Searching among crystals that contain tantalum for a crystal with a chosen formation energy

The question here is which of 11 crystals that contain tantalum has a formation energy of −0.33 eV/atom, within 0.08 eV/atom. The formation energy is calculated for one candidate at a time with PBE in VASP.

As a starting point, the workflow draws on earlier calculations of the mean nearest-neighbour distance, listed here for every candidate.

| candidate | mean nearest-neighbour distance (Å) |
|---|---|
| Ta2Si (CdI2 type) | 2.57 |
| Li2TaAsO6 (P4/m) | 1.97 |
| TaW (P4/nmm) | 2.79 |
| Ta3Nb5N8 (Imm2) | 2.21 |
| TaNb4C2N3 (P-6m2) | 2.23 |
| TaAl4Co (R-3m) | 2.51 |
| TaC (WC type) | 2.28 |
| TaAs2 (C2/m) | 2.62 |
| TiTaAl2Co4 (P4/mmm) | 2.51 |
| TaNbO5 (Amm2) | 1.94 |
| TiTaNb2Co8 (P3m1) | 2.48 |

The choice is guided by earlier results for crystals that contain tantalum, where the formation energy is mostly higher when the mean nearest-neighbour distance is larger.

The first candidate is Li2TaAsO6, whose formation energy comes out as −1.96 eV/atom.

The result falls short of the target, so the search moves to TaAl4Co, whose mean nearest-neighbour distance of 2.51 Å is larger. It gives 0.05 eV/atom.

From the last two points, a linear estimate suggests a mean nearest-neighbour distance of roughly 2.41 Å. The candidate nearest to this is TiTaNb2Co8, with 2.48 Å, and its result is −0.21 eV/atom.

This is too high, so the next candidate should have a smaller mean nearest-neighbour distance. The choice is TaNb4C2N3, whose mean nearest-neighbour distance is 2.23 Å, and it gives −0.81 eV/atom.

This is too low, so the next candidate should have a larger mean nearest-neighbour distance. The choice is TaC, whose mean nearest-neighbour distance is 2.28 Å, and it gives −0.23 eV/atom.

With the results in hand, the search comes to an end without a crystal that fits. Both the guiding rule and the values so far indicate a mean nearest-neighbour distance between 2.23 Å and 2.28 Å for the wanted crystal, but the untried candidates all fall outside that range. The best approach to −0.33 eV/atom was TaC's, at −0.23 eV/atom.